Using PBEsol in Quantum ESPRESSO 7.5, calculate the density of states near the Fermi level of 14 films that contain zirconium one by one until one comes to 0.36 states/eV per atom within 0.04 states/eV per atom. Mean nearest-neighbour distance for each candidate, from earlier calculations:

```
candidate,crystal structure,film,mean nearest-neighbour distance (Å)
Zr2Ag(001),I4/mmm,12.1 Å,2.9615
Zr2CN(11-20),R-3m,9.8 Å,2.2152
ZrHfTiN3(010),Imm2,8.9 Å,2.1289
Zr2HfAl3Ni3(010),Amm2,17.7 Å,2.5328
ZrTa2C3(10-10),P-3m1,11.0 Å,2.1147
ZrTi2WC4(11-20),R-3m,6.2 Å,2.0458
ZrHfCN(010),P2_1/m,4.9 Å,2.2023
ZrTi4N5(001),Immm,22.7 Å,2.0784
ZrNbP(001),Pnma,16.5 Å,2.5720
ZrSi(110),Cmcm,13.9 Å,2.5594
ZrC(001),rock salt,7.0 Å,2.2785
ZrCo2Si2(100),I4/mmm,3.7 Å,2.3017
Zr4ZnPt(100),C2/m,5.4 Å,2.7546
Zr4AlPb(11-20),P-6m2,7.5 Å,2.8750
```

Within films that contain zirconium, earlier results suggest that a larger mean nearest-neighbour distance mostly means a higher density of states near the Fermi level. Candidates picked with that in mind.

For ZrHfTiN3(010), taken first, the calculated density of states near the Fermi level is 0.46 states/eV per atom.

The value is too high, so the next pick has a smaller mean nearest-neighbour distance. ZrTi2WC4(11-20), with 2.0458 Å, gives 0.39 states/eV per atom.

This is the crystal sought (target 0.36 states/eV per atom). Search stopped after two runs.